For In4TeSe2S (Fmm2), the question is which biaxial strain in the (001) plane brings the mean nearest-neighbour distance to 2.8082 Å, within 0.0020 Å. This is answered by calculations with PBE in CP2K 2026.2. Runs are limited to -3, -2, -1 and 0 %, and no intermediate settings are available.

The first run, at 0 %, gives 2.8319 Å. Physically, stretching a crystal usually moves its atoms apart. As the value so far is too high, the next run was made with −1 %, which yields 2.8203 Å. The last two results define a straight line that meets the target at about −2.0 %. At −2 %, the nearest setting available, the value is 2.8090 Å. This agrees with the target of 2.8082 Å within the tolerance, and the search ends after three runs.